Target: a maximum atomic spin moment of 0.74 μB for Fe2NiPtB4 (Pm), within 0.02 μB. The biaxial strain in the (001) plane is varied, and each run is calculated with PBEsol in VASP 6.6.1. Calculations are available only at -3, -2, -1 and 0 %.

The first run, at 0 %, gives 0.43 μB.

With the value of the first run too low at the extreme setting, the search can proceed in one direction only. It continues with -2 %, giving 0.74 μB. This lies within the tolerance, and the search is complete.